The aim is to find, among 12 crystals of space group C2, one with a band gap of 2.272 eV to within 0.200 eV. I compute the band gap for one candidate at a time using LAK in VASP. All structures were relaxed with LDA prior to the calculations reported here. The mean atomic mass is already known for every candidate and is listed below.

| candidate | mean atomic mass (u) |
|---|---|
| LaScTaNbO8 | 48.81 |
| LaScNb2O8 | 41.47 |
| Hf3Ge3N8 | 61.82 |
| Si3Ge3N8 | 29.59 |
| Si3GeO8 | 23.74 |
| BaSr2Zn3O6 | 50.39 |
| HfSi2Ge3N8 | 40.33 |
| BaSr2Co3O6 | 48.78 |
| W2MoSiGe5 | 94.98 |
| V2ZnCdO7 | 35.61 |
| W2MoSi3Ge3 | 85.09 |
| Hf2SiGe3N8 | 51.07 |

Earlier results for crystals of space group C2 show that those with a higher mean atomic mass mostly have a smaller band gap. I use this trend to guide the choice of the next candidate.

I start with W2MoSiGe5, whose band gap comes out as 0.000 eV. With the result below the target, I move to Hf3Ge3N8, whose mean atomic mass of 61.82 u is lower. The calculation gives 2.396 eV. The value agrees with 2.272 eV within the tolerance, so this crystal is the answer to the search.